Finding the right share of Ir replaced by Rh for a chosen volume per atom in Ir (fcc)

The question here is which share of Ir replaced by Rh brings the volume per atom of Ir (fcc) to 13.93 Å³, within 0.02 Å³. We answer it with PBEsol calculations in VASP. The choice is limited to the settings that can actually be calculated, namely 0, 25, 50 and 75 %.

The first run, at 50 %, gives 13.77 Å³. Since the result falls short and one run says nothing about the direction, we try 25 %, which gives 13.92 Å³. So 25 % is the answer, giving 13.92 Å³ against a target of 13.93 Å³. It took two runs in all.